Calculations with the unnamed plane-wave code at the PBE level are employed to determine the thickness of a film with (110) faces at which the mean nearest-neighbour distance of AlN (zinc blende) equals 1.8677 Å within 0.0020 Å. Because runs can be performed only at 6.2, 9.3, 12.4 and 15.6 Å, the discussion that follows is confined to these settings.

Starting at 9.3 Å, one obtains 1.8557 Å. This value is too low, and since a single run cannot show which direction to take, a second run is made at 12.4 Å, giving 1.8684 Å. As this result falls within the tolerance around the target of 1.8677 Å, the search stopped at this point.